### Selecting a crystal from crystals of space group P4/mmm by its elastic constant C11

In this section I try to find which of 15 crystals of space group P4/mmm has an elastic constant C11 of 328.75 GPa to within 10.00 GPa, calculating the elastic constant C11 of one candidate after another with PET-OMat-S in UPET 0.3.1.

The following table summarises the mean nearest-neighbour distance of each candidate as known from earlier calculations.

```
candidate,mean nearest-neighbour distance (Å)
Ba2TaAlSe6,2.7366
CsRbSn2Br6,3.1814
V2GaNiN,2.1026
Ta3Si5,2.7451
MnAlRu6,2.6382
Fe2Ni2Ir5Si,2.5586
Mn3Zn2Ga,2.6388
Zr2CN,2.3251
ZnHgSeS,2.7356
TiAl2Mo,2.7463
La3Al2FeO9,2.0614
MgHgS2,2.7146
OsTcO6,1.8718
Y2Ga8Cu,2.7889
Al3InN4,2.0112
```

Earlier results for crystals of space group P4/mmm show that those with a larger mean nearest-neighbour distance mostly have a lower elastic constant C11, and this trend was used to guide the choice of candidates.

The first calculation was done for Zr2CN, and the result is 436.49 GPa.

Because the last result is too high, MnAlRu6 was taken next, as its mean nearest-neighbour distance of 2.6382 Å is larger, and the calculation gives 321.89 GPa.

As this falls within the allowed deviation from 328.75 GPa, this crystal is the one that was sought, and the search stopped here.